Dependence of the mean nearest-neighbour distance of BaCrSb2 (I4/mmm) on strain along [100] under uniaxial stress

This section finds, by PBE calculations in VASP, the strain along [100] under uniaxial stress at which the mean nearest-neighbour distance of BaCrSb2 (I4/mmm) comes within 0.0007 Å of 3.0459 Å. Calculations are available only at -1.2, 0, +1.2 and +2.4 %.

Run 1: 0 %, result 3.0393 Å.

The result is too low. The next setting, +2.4 %, was taken on the side indicated by the fact that stretching a crystal usually moves its atoms apart. It gave 3.0455 Å.

This satisfies the tolerance for the target value 3.0459 Å, and the search ends after two runs.